Minimum direct gap of NaSbTeSe (single layer) as a function of strain along a shortest lattice vector under uniaxial stress

The target is a minimum direct gap of 0.511 eV for NaSbTeSe (single layer), within 0.004 eV. To find the strain along a shortest lattice vector under uniaxial stress that gives it, runs with HSEsol in VASP were made. With PBEsol, the crystal structures had been relaxed prior to the calculations reported here. Calculations can only be run at -2.4, -1.2, 0, +1.2 and +2.4 %.

At 0 %, the first run gives 0.481 eV. This is below the target, and one run does not show which way to go, so a second run is made at +1.2 %. It gives 0.501 eV. At +2.4 %, beyond the last setting in the same direction, the result is 0.512 eV. The target of 0.511 eV is met within the tolerance, and no further runs are needed.

Listed in the following table are all runs, in the order they were made.

| strain (%) | minimum direct gap (eV) |
|---|---|
| 0 | 0.481 |
| 1.2 | 0.501 |
| 2.4 | 0.512 |